**A search over the biaxial strain in the (100) plane for a wanted strain normal to the plane of TiMoSi4 (Amm2)**

At which biaxial strain in the (100) plane does the strain normal to the plane of TiMoSi4 (Amm2) reach 3.0 %, within 0.5 %? This is answered by calculations with PBEsol in VASP. We can perform runs at -2.4, -1.2, +1.2 and +2.4 %, but at no other settings.

We begin at +1.2 %, which yields -1.2 %. So far the result is too low. It is known that a crystal that is stretched in a plane usually gets thinner across it. The search therefore continues with -1.2 %, and the calculation returns 1.7 %. The last two runs, joined by a straight line, point to roughly -2.3 %. The closest setting that can be used is -2.4 %, and it yields 4.1 %. The target of 3.0 % is bracketed by the neighbouring settings -2.4 % and -1.2 %, but it is reached by neither of them within the tolerance. The smaller deviation belongs to -2.4 %, with 4.1 %. Drawing a straight line between the two results, the target would lie at about -1.9 %.